## Screening of films with (11-20) faces for a target ionisation energy

Among 10 films with (11-20) faces, a crystal with an ionisation energy of 5.411 eV, within 0.070 eV, is sought. Candidates are calculated one after the other with PBEsol in Quantum ESPRESSO. Earlier calculations provide the band gap of every candidate, as shown below.

<table>
<tr><th>candidate</th><th>crystal structure</th><th>film</th><th>band gap (eV)</th></tr>
<tr><td>YScAl2N4(11-20)</td><td>R-3m</td><td>4.7 Å</td><td>0.430</td></tr>
<tr><td>CaMgS2(11-20)</td><td>R-3m</td><td>5.7 Å</td><td>1.479</td></tr>
<tr><td>LiAgF2(11-20)</td><td>P6_3/mmc</td><td>5.9 Å</td><td>1.818</td></tr>
<tr><td>Li3AgPCl(11-20)</td><td>R3m</td><td>14.2 Å</td><td>1.514</td></tr>
<tr><td>Al2GaN3(11-20)</td><td>P3m1</td><td>6.2 Å</td><td>2.170</td></tr>
<tr><td>Zn4CdTe5(11-20)</td><td>R3m</td><td>8.7 Å</td><td>1.713</td></tr>
<tr><td>ZnBe3Se2S2(11-20)</td><td>R3m</td><td>7.2 Å</td><td>2.462</td></tr>
<tr><td>HgSnN2(11-20)</td><td>P3m1</td><td>7.1 Å</td><td>0.191</td></tr>
<tr><td>Ga5SbAs4(11-20)</td><td>R3m</td><td>8.1 Å</td><td>0.814</td></tr>
<tr><td>GaAl3N4(11-20)</td><td>P3m1</td><td>4.7 Å</td><td>1.814</td></tr>
</table>

In choosing candidates, use is made of earlier results for films with (11-20) faces, in which a higher ionisation energy was mostly found where the band gap was larger. A first calculation was made for LiAgF2(11-20), giving 6.224 eV. Since the result was too high, CaMgS2(11-20) was chosen next for its smaller band gap of 1.479 eV. A value of 4.309 eV was obtained. From a straight line through the last two points, the target is expected at a band gap of about 1.674 eV. The run was made for Zn4CdTe5(11-20), whose band gap of 1.713 eV is closest, giving 5.215 eV. A linear estimate from the last two results places the target near a band gap of 1.764 eV. The closest remaining candidate is GaAl3N4(11-20), at 1.814 eV, for which 5.467 eV was obtained. This is the crystal that was looked for, and no further candidates are examined. In total, four runs were required.